The question is at which strain along [1-100] under uniaxial stress the minimum direct gap of BN (P6_3/mmc) reaches 6.63 eV, within 0.01 eV. Calculations with mTASK in VASP answer it. Before these calculations, all structures were relaxed with r2SCAN+rVV10. Only the settings 0, +1.2, +2.4 and +3.6 % are available for runs.

Starting at +3.6 % gives a value of 6.56 eV. The opening run used the extreme setting at one end. Its value lay below the target. The remaining candidates all lie on one side of it. Of these, +1.2 % comes next. It yields 6.69 eV. A linear estimate from the last two runs puts the target near +2.3 %. The run is made at +2.4 %, the closest setting. The result is 6.63 eV. With 6.63 eV, the run at +2.4 % lies within the tolerance. The search is complete after three runs.